We have 10 indium-doped crystals, and we want to find one with a change in volume per atom of 0.77 %, within 0.09 %. The change in volume per atom is calculated with PET-OMat-S in UPET, one candidate at a time. The table below lists the distance to the site's neighbours of each candidate, known from earlier calculations.

```
candidate,crystal structure,defect,mean distance to neighbours (Å)
Ge,P6_3/mmc,"In-doped, −2% biaxial strain in the (0001) plane, cell of 36 atoms",2.58
Zr3HfO8,P-4m2,"In-doped, cell of 48 atoms",2.14
Si2GeN4,Cc,"In-doped, cell of 28 atoms",2.07
SiC,zinc blende,"In-doped, cell of 54 atoms",2.13
Si2GeSn3N8,C2,"In-doped, cell of 28 atoms",2.12
GaBP2,R3m,"In-doped, cell of 28 atoms",2.44
Zn3N2,Ia-3,"In-doped, cell of 40 atoms",2.21
MgGePb2N4,I-4,"In-doped, cell of 32 atoms",2.18
Sc3Al2N5,R-3m,"In-doped, cell of 40 atoms",2.24
MoN,P6_3mc,"In-doped, cell of 32 atoms",2.31
```

Earlier results for indium-doped crystals show that those with a larger distance to the site's neighbours mostly have a smaller change in volume per atom. We can use this to guide our choice among the candidates.

We start with In-doped Si2GeN4, whose change in volume per atom comes out as 3.54 %. To bring the value down, a crystal with a larger distance to the site's neighbours is needed. In-doped GaBP2, with a distance to the site's neighbours of 2.44 Å, gives 1.97 %. The result is above the target. Moving to a larger distance to the site's neighbours leads to In-doped Ge, whose distance to the site's neighbours is 2.58 Å. The calculation gives 0.72 %. This matches the target of 0.77 %, so this crystal is the one we were looking for. The search took three runs.